Goal for CdTiO3 (R-3): find the biaxial strain in the (0001) plane that gives an in-plane stress of 3.7 GPa, to within 0.7 GPa. Runs are done in VASP at the PBEsol level. We can set up runs at -2, -1, +1 and +2 % and at no other setting.

Beginning with -2 %, the value comes out at -6.9 GPa. So far the value is too low. Known from physics: more stretching needs more tensile stress. Next run uses -1 % and gives -3.4 GPa.

Straight-line estimate: +1.0 %. The run at +1 %, nearest to it, yields 3.3 GPa. That is within the tolerance of the target, so the search stops here.